At which biaxial strain in the (0001) plane does the density of CaPd4O8 (R-3m) come to 5.551 g/cm³, within 0.020 g/cm³? Runs with PBEsol in VASP were made to find out. No runs were possible between or beyond the listed settings, which were -3, -1.5, 0, +1.5 and +3 %.

The search began at 0 %, which gave 5.452 g/cm³. The next setting, −3 %, was chosen on the side indicated by the fact that stretching a crystal usually lowers its density, as the value so far was too low. It gave 5.599 g/cm³. A straight line through the last two runs reached the target at about −2.0 %. The nearest setting available, −1.5 %, gave 5.519 g/cm³. Neither −3 % nor −1.5 %, adjacent among the available settings, gave a result within the tolerance, although 5.551 g/cm³ lay between their results. Interpolating linearly between the two suggested about −2.1 %. The better result came from −1.5 %, with 5.519 g/cm³.